For Ta2Si (I4/mcm), the biaxial strain in the (001) plane is changed until the density comes to 13.385 g/cm³, within 0.010 g/cm³. Method: PBEsol. Program: VASP. Runs are available only at 0, +0.5, +1 and +1.5 %.

Run 1 at +1 % gives 13.471 g/cm³.

So far the value is too high. The search moves to +1.5 % because stretching a crystal usually lowers its density. Result: 13.389 g/cm³.

This is within the tolerance. The search ends.